## Which of the crystals that contain niobium meets the elastic constant C11 requirement

We search 8 crystals that contain niobium for an elastic constant C11 of 386 GPa within 8 GPa, running PET-OMAD-S in UPET on one candidate after another.

The following table gives the formation energy of the candidates, taken from earlier calculations.

| candidate | structure | formation energy (eV/atom) |
|---|---|---|
| Nb3Au | Pm-3n | -0.1429 |
| Hf2Nb3N5 | R-3m | -1.4801 |
| Nb2MoCN2 | P3m1 | -0.7328 |
| TaNbC2 | P-3m1 | -0.3466 |
| NbV4Si3 | I4/mcm | -0.5664 |
| Ta3Nb3Al2 | R32 | -0.1525 |
| NbMo | CsCl type | -0.1085 |
| Ta3Nb2C5 | R3m | -0.0885 |

Earlier results for crystals that contain niobium show that a higher formation energy mostly goes with a lower elastic constant C11. This guides the choice of the next candidate. The first calculation, for Nb2MoCN2, returns an elastic constant C11 of 414 GPa. The result exceeds the target. We move to a higher formation energy and take NbV4Si3 (-0.5664 eV/atom), which yields 385 GPa. That result matches the target within the tolerance, and this crystal is the one the search looks for.